### Locating a target minimum direct gap within a set of crystals that contain lutetium

The aim was to identify, among 9 crystals that contain lutetium, a crystal whose minimum direct gap is 3.180 eV to within 0.100 eV, with each candidate calculated in turn by r2SCAN in GPAW 26.7.0. The previously known mean atomic masses of the candidates are collected in the following table.

| candidate | structure | mean atomic mass (u) |
|---|---|---|
| CsLuCdS3 | Cmcm | 86.1 |
| LaLuAl2O6 | R32 | 46.4 |
| Lu2Te3 | R-3c | 146.5 |
| LuScTa2O8 | Cm | 59.2 |
| La2LuInO6 | R3 | 66.4 |
| LaLuO3 | cubic perovskite | 72.4 |
| LuYSi2O7 | C2 | 39.3 |
| LuTa2AlO8 | P2 | 57.7 |
| LuTaO4 | P2/c | 70.0 |

The choice among the candidates is guided by earlier results for crystals that contain lutetium, in which a higher mean atomic mass mostly came with a smaller minimum direct gap. The first candidate is LuYSi2O7, with a calculated minimum direct gap of 5.390 eV. As the result is too high, CsLuCdS3 was taken next because of its higher mean atomic mass, 86.1 u, and it gives 3.231 eV. With this result, the search has found the crystal it was looking for, after two runs.